We look for the number of layers that brings the minimum direct gap of WS2 (P6_3/mmc) to 1.907 eV, to within 0.004 eV, calculating with LDA in FLEUR. The crystal structures had been relaxed with PBE+D3(BJ) before these calculations. The settings available for the runs were 1, 2, 3 and 5 layers, and no others.

We start at 5 layers, which gives 1.824 eV. Our first run used the outermost setting there is, and the value it gave is too low. That leaves just one side to explore, so we move on to 2 layers, which yields 1.864 eV. That moved in the right direction, though not far enough. The next run is further on, at 1 layer, with 1.906 eV. The result is within the tolerance, so the search is complete after three runs in total.